# Selecting one of the crystals of space group P4/nmm by its band gap

Which of the 13 crystals of space group P4/nmm has a band gap within 0.2 eV of 5.9 eV? I calculated the candidates in turn with AM05, using Quantum ESPRESSO. Before these calculations, the structures were relaxed with a different method, r2SCAN.

The candidates and their known mean atomic masses are as follows.

```
candidate	mean atomic mass (u)
LaTeCl	101
SrClF	47
ZrAu	144
CaClF	32
LaCuSO	63
LaCuSeO	74
TiAu	122
PbClF	87
TaAu	189
BaClF	64
SnClF	58
WMoSi4	65
VAu	124
```

For crystals of space group P4/nmm, previous results indicate that the mean atomic mass and the band gap tend to move in opposite directions: where the mean atomic mass is higher, the band gap is mostly smaller. This informs the order of candidates.

The first candidate is TaAu, with a calculated band gap of 0.0 eV.

That is too low, so the next candidate should have a lower mean atomic mass: WMoSi4, at 65 u. It gave 0.0 eV.

Since the result is below the target, I chose a crystal with a lower mean atomic mass, namely SrClF (47 u), which gave 5.9 eV.

That matches the target of 5.9 eV, so this crystal is the one looked for.